The task is to find, among 12 crystals that contain aluminium, one with a band gap of 0.896 eV, within 0.100 eV. Candidates are calculated one by one with rev-vdW-DF2 in CP2K 2026.2. Below is the mean nearest-neighbour distance for each candidate, taken from earlier calculations.

```
candidate            mean nearest-neighbour distance (Å)
LuYAl2O6 (Fm-3m)                                  1.9933
La2AlPtSn2 (Imm2)                                 2.8846
AlGaInP3 (P3m1)                                   2.4091
Zn2AlAuTe4 (I-42m)                                2.6763
Sc2Al2InN5 (C2/m)                                 2.1307
Al2In2SbP3 (Amm2)                                 2.4877
AlBN2 (P-4m2)                                     1.7023
Ti2AlCu (Pmmm)                                    2.6298
Ti3Ta3Al2C4 (P-3m1)                               2.2573
AlRh (CsCl type)                                  2.5950
GaAlN2 (P-4m2)                                    1.9209
Al2Ge2Se5 (P-3m1)                                 2.6665
```

For crystals that contain aluminium, a larger mean nearest-neighbour distance mostly goes with a smaller band gap. We use this to pick the next candidate.

1. Zn2AlAuTe4 is calculated first. It gives 0.490 eV.
2. The last result is too low. So a crystal with a smaller mean nearest-neighbour distance is next: AlRh, with 2.5950 Å. It gives 0.000 eV.
3. For AlRh the value went the wrong way. The rule of thumb failed here. The mean nearest-neighbour distance is not the only factor. The search continues. Since the result is too low, the next candidate has a smaller mean nearest-neighbour distance. This is AlGaInP3, with 2.4091 Å. Its result: 0.897 eV.

That is close enough to 0.896 eV. This crystal is the answer.